# Searching crystals that contain indium for a target volume per atom

One candidate at a time, CHGNet 0.3.0+D3(BJ) calculations in the chgnet package give the volume per atom of 13 crystals that contain indium, with the aim of reaching 21.1 Å³ within 0.6 Å³.

The mean atomic mass of each candidate is already known and is listed below.

```
candidate   structure  mean atomic mass (u)
Sc3AlIn2N6       C2/m                    40
Cs2NaInCl6      Fm-3m                    62
In2O3            Pbcn                    56
CuInS2          I-42d                    61
Sc2InN3         P-3m1                    41
AlIn3As4          R3m                    84
MgIn2Se4         R-3m                    81
In2SeS          P-3m1                    85
Ba3In2O6       I4/mmm                    67
InS               R3m                    73
GaInS2          P-3m1                    62
Sc3In3WO12         R3                    45
Ga4In4Se7S         Pm                    83
```

For crystals that contain indium, earlier results indicate that the mean atomic mass and the volume per atom tend to rise together: a higher mean atomic mass mostly means a larger volume per atom. The choice of candidates follows this.

1. The search starts with Sc2InN3, which gives a volume per atom of 11.6 Å³.
2. This is too low, so a crystal with a higher mean atomic mass is next: Cs2NaInCl6, whose mean atomic mass is 62 u. It gives 29.6 Å³.
3. The last two results, joined by a straight line, point to a mean atomic mass of about 52 u. Running In2O3 (56 u), the nearest remaining, gives 12.6 Å³.
4. A straight line through the last two results puts the target at a mean atomic mass of about 59 u. Of the candidates left, CuInS2 comes nearest (61 u), and it gives 20.7 Å³.

This crystal is the one that was looked for, and the search ends after four runs.